A search among crystals that contain hafnium for a chosen formation energy

Which of 11 crystals that contain hafnium has a formation energy of -0.842 eV/atom, within 0.100 eV/atom? The formation energy is calculated for one candidate at a time, with LDA in VASP. Below is the mean nearest-neighbour distance of each candidate, taken from earlier calculations.

```
candidate           mean nearest-neighbour distance (Å)
Hf3Cu4Ge2 (P-62m)                                 2.477
Hf4CdSnC2 (P-6m2)                                 2.443
NaHf2BiO6 (Fm-3m)                                 2.186
HfTe2 (CdI2 type)                                 2.841
Hf2SiN4 (Pm)                                      1.871
Hf4CN3 (Pm-3m)                                    2.246
HfTaSi4 (Pmma)                                    2.524
Hf2TiTaO8 (Pmmm)                                  2.004
HfSe2 (fluorite)                                  2.780
SrZrHfPbO6 (F-43m)                                2.208
HfO2 (I4_1/amd)                                   2.034
```

For crystals that contain hafnium, earlier results help. When the mean nearest-neighbour distance is larger, the formation energy is mostly higher as well. The choice follows this trend. The search begins with HfTaSi4. It gives -0.496 eV/atom. That is too high. So a crystal with a smaller mean nearest-neighbour distance comes next: Hf4CdSnC2, whose mean nearest-neighbour distance is 2.443 Å. It gives -0.758 eV/atom. The result matches -0.842 eV/atom within the tolerance. The search among the crystals stops here.